Finding a chosen minimum direct gap in one of the crystals that contain oxygen

Candidates: 9 crystals that contain oxygen. Wanted: a minimum direct gap of 1.89 eV, tolerance 0.10 eV. The minimum direct gap is computed candidate by candidate with PBEsol+D3(BJ) in PySCF. Before these calculations, the geometries were relaxed with PBEsol. Each candidate's mean atomic mass is known in advance:

| candidate | mean atomic mass (u) |
|---|---|
| B6O (R-3m) | 11.55 |
| Sr3SeO2 (P-3m1) | 62.30 |
| AlGaIn2O6 (P-6m2) | 42.23 |
| Sr3SO2 (P-3m1) | 54.49 |
| ZnSiO3 (R32) | 28.29 |
| Sr3TeO2 (P-3m1) | 70.41 |
| CaSb2O6 (P-31m) | 42.18 |
| CO2 (P4_32_12) | 14.67 |
| ZnO (wurtzite) | 40.69 |

The search relies on earlier results for crystals that contain oxygen. In these, the minimum direct gap is mostly smaller where the mean atomic mass is higher. Candidate 1 is AlGaIn2O6. The calculated minimum direct gap is 2.03 eV. That is too high. Next comes a crystal with a higher mean atomic mass: Sr3SO2, at 54.49 u. It gives 2.71 eV. Unexpected: Sr3SO2 ends up further from the target. The mean atomic mass is not the whole story. The search continues. Since the result exceeds the target, the next candidate has a higher mean atomic mass. This is Sr3SeO2 (62.30 u), which gives 1.80 eV. This is the crystal the search was for. The search ends.